Screening crystals of space group P2/m for a given formation energy

The task is to find, among 12 crystals of space group P2/m, a crystal whose formation energy is -0.56 eV/atom within 0.09 eV/atom. Calculations with PBEsol in SIESTA treat one candidate after another.

Known from earlier work, the mean nearest-neighbour distance of each candidate is shown below.

| candidate | mean nearest-neighbour distance (Å) |
|---|---|
| Ru3WO8 | 1.93 |
| ScInSeS2 | 2.57 |
| Ca4Li5Al3 | 3.02 |
| Hf4Si3Ge | 2.70 |
| Pb6Te5Se | 3.18 |
| HfSi2GeO8 | 1.83 |
| ScAlSeS2 | 2.45 |
| Zr2GeSnO8 | 2.01 |
| Mg3Zn3N4 | 1.98 |
| Sr3Mg3N4 | 2.20 |
| LuScO3 | 2.12 |
| ScGaSeS2 | 2.47 |

For crystals of space group P2/m, previous calculations show a trend: the mean nearest-neighbour distance and the formation energy mostly rise together. A larger mean nearest-neighbour distance therefore suggests a higher formation energy.

First comes Pb6Te5Se, whose formation energy is -0.43 eV/atom.

To lower the result, we choose Hf4Si3Ge, whose mean nearest-neighbour distance of 2.70 Å is smaller. The calculation gives -0.55 eV/atom.

This crystal is therefore the one sought, and the search ends after two runs.